To find the strain along [0001] under uniaxial stress that brings the transverse strain of Ti3SeS2 (P-6m2) to −0.5 % (tolerance 0.1 %), we ran a series of GFN1-xTB calculations in tblite. Within this study, runs can be made at -1, -0.5, +0.5 and +1 % and at no other setting.

At +0.5 %, the initial calculation yields −0.2 %. At this stage the result was too high. It is known that a crystal that is stretched in one direction usually shrinks across it, so +1 % was chosen next, giving −0.5 %. The result agrees with the target of −0.5 % within the tolerance, so the search stopped here.